### Search among crystals that contain germanium for a target minimum direct gap

Among 12 crystals that contain germanium, one with a minimum direct gap of 1.506 eV within 0.200 eV is sought. MS2 calculations in VASP treat one candidate at a time. Structures used here come from an earlier relaxation with PBE. Each candidate with its known mean atomic mass:

| candidate | structure | mean atomic mass (u) |
|---|---|---|
| TiGeO4 | Pmn2_1 | 31 |
| Si2GeN4 | Pm | 26 |
| GeSnTeSe | R3m | 99 |
| TiGeO3 | Amm2 | 34 |
| ZrHfGe2O8 | I-4 | 45 |
| GeSnO4 | P-42_1m | 43 |
| Ge2SnSe3 | Cm | 83 |
| In2Ge2O7 | Fd-3m | 44 |
| In6PtGe2O9 | Fm-3m | 65 |
| GeSnO4 | Pmn2_1 | 43 |
| Si9Ge | R3m | 33 |
| TiGeO4 | F-43m | 31 |

Earlier results for crystals that contain germanium show that those with a higher mean atomic mass mostly have a smaller minimum direct gap. This trend guides the choice of candidates, and it applies only to crystals that contain germanium.

Starting with TiGeO4 (Pmn2_1), the calculated minimum direct gap is 1.937 eV. Too high: the search moves to a higher mean atomic mass, choosing TiGeO3 (34 u). The result is 2.585 eV. The result for TiGeO3 moved away from the target, against the rule of thumb, so the mean atomic mass is not all that counts. The search continues. The next candidate, ZrHfGe2O8, has a higher mean atomic mass of 45 u and gives 4.316 eV. ZrHfGe2O8 goes against the expected trend and lands further from the target. The mean atomic mass alone does not decide, and the search goes on. The next candidate, Ge2SnSe3, has a higher mean atomic mass of 83 u and gives 0.204 eV. The last two results, joined by a straight line, point to a mean atomic mass of about 71 u. Of the remaining crystals, In6PtGe2O9 (65 u) is nearest, with 1.657 eV. This crystal is the one sought, and the search ends after five runs.